### A wanted bulk modulus among crystals of space group C222

We look for a bulk modulus of 68.29 GPa, within 1.00 GPa, among 11 crystals of space group C222. Each candidate is calculated in turn with Stillinger-Weber in LAMMPS.

The mean nearest-neighbour distance of each candidate is known from earlier calculations:

| candidate | mean nearest-neighbour distance (Å) |
|---|---|
| CdHg2S3 | 2.5307 |
| Zn6Te4SeS | 2.5220 |
| Zn3Te2S | 2.4737 |
| Zn3Te2Se | 2.5338 |
| CdHg2Se3 | 2.6256 |
| Hg6Te4SeS | 2.6844 |
| ZnCd3HgTe4Se | 2.6849 |
| Zn5TeSeS3 | 2.4098 |
| Zn5Te2SeS2 | 2.4677 |
| Cd6TeSeS4 | 2.5680 |
| ZnCdHgSe3 | 2.5478 |

In previous results for crystals of space group C222, the bulk modulus is mostly lower when the mean nearest-neighbour distance is larger. That trend guides which candidate to try. We start with Hg6Te4SeS. Its bulk modulus comes out as 47.06 GPa. The result is too low. We move to a crystal with a smaller mean nearest-neighbour distance, ZnCdHgSe3 (2.5478 Å), which gives 56.66 GPa. Below the target. Next is Zn3Te2S, with a mean nearest-neighbour distance of 2.4737 Å, which is smaller. The calculation gives 81.76 GPa. The linear estimate from the last two results is a mean nearest-neighbour distance of about 2.5135 Å. The closest remaining candidate is Zn6Te4SeS (2.5220 Å). It gives 71.39 GPa. Through the last two results a straight line suggests a mean nearest-neighbour distance near 2.5364 Å. Zn3Te2Se, at 2.5338 Å, is the nearest of the remaining candidates and gives 68.05 GPa. The result is within the tolerance. This is the crystal we were searching for.